The question was which of 10 crystals of space group P2_1/c that contain sulfur has a band gap of 2.30 eV, within 0.08 eV. We calculated the band gap for one candidate at a time with PBE in GPAW 26.7.0.

From earlier calculations we had the following values of formation energy for the candidates.

| candidate | formation energy (eV/atom) |
|---|---|
| BaBeS4 | -0.73 |
| ZnCuS4 | -0.23 |
| CuAgS2 | -0.07 |
| Na2ZnS2 | -1.00 |
| FeTeS | -0.10 |
| WS3 | -0.35 |
| HfS2 | -1.49 |
| MgBeS4 | -0.65 |
| CaBeS4 | -0.78 |
| SrBeS4 | -0.77 |

For crystals of space group P2_1/c that contain sulfur, earlier results indicated that the band gap is mostly smaller where the formation energy is higher. The choice was guided by this.

A first calculation for WS3 gave 0.85 eV. This was too low, so a crystal with a lower formation energy came next: Na2ZnS2, whose formation energy is -1.00 eV/atom. It gave 2.30 eV. That matched the target of 2.30 eV, and no further crystals were checked.